Determination of the pressure at which CaMg2Bi2 (P-3m1) attains a prescribed mean nearest-neighbour distance

It is asked at which pressure the mean nearest-neighbour distance of CaMg2Bi2 (P-3m1) reaches 2.9398 Å, within 0.0040 Å. The question is answered by calculations with PET-OMAD-S in UPET 0.3.1. The settings open to calculation are restricted to 0, 1, 2 and 4 GPa.

The first run, at 0 GPa, gives 2.9854 Å.

The value obtained so far is too high. Since pressure usually brings the atoms closer together, the next run is made at 2 GPa, which gives 2.9415 Å.

This value lies within the tolerance of the target, so the search is concluded after two runs.